ScAlGa2N4 (Pm): finding the right pressure for a target lattice parameter c

So for ScAlGa2N4 (Pm), we're looking for the pressure where the lattice parameter c comes out at 5.610 Å, within 0.003 Å. The runs are PBEsol, done in VASP 6.6.1. We can't pick any setting we like. We can run at 0, 2, 4 and 6 GPa, and only there.

Let's begin at 0 GPa. We get 5.628 Å.

Right now we are too high. Here is the physics: pressure usually shortens the lattice parameters. That points to 4 GPa. The result is 5.590 Å.

A linear estimate from the last two runs says about 1.9 GPa. Closest available is 2 GPa. It gives 5.609 Å.

Close enough to 5.610 Å. We can stop.

Here are all the runs, in the order we made them.

```
pressure (GPa)  c (Å)
0               5.628
4               5.590
2               5.609
```